Here we search 10 crystals of space group R3m that contain sulfur for one with a bulk modulus of 73.85 GPa, with a tolerance of 2.00 GPa. Each step is a MACE-MPA-0+D3(BJ) calculation in MACE 0.3.16 for a single candidate. From earlier calculations, we already know the mean nearest-neighbour distance of each candidate. They are listed here.

\begin{tabular}{lr}
\hline
candidate & mean nearest-neighbour distance (Å) \\
\hline
In2SeS & 2.599 \\
In4TeSe2S & 2.676 \\
Sb2Te2S & 2.904 \\
MgZn4S5 & 2.336 \\
In8SeS7 & 2.542 \\
Zn2Be3Cd2S7 & 2.203 \\
Zn3Be2Se2S3 & 2.263 \\
Sn4SeS7 & 2.584 \\
ZnHgS2 & 2.389 \\
MgCdSeS & 2.499 \\
\hline
\end{tabular}

Earlier results for crystals of space group R3m that contain sulfur show that those with a larger mean nearest-neighbour distance mostly have a lower bulk modulus. We can use this to guide our choice. Our first calculation is for Zn3Be2Se2S3, with a result of 78.71 GPa. To bring the value down toward the target, we try MgZn4S5, with a larger mean nearest-neighbour distance of 2.336 Å. The result is 72.96 GPa. This lies within the tolerance, so the search ends with this crystal.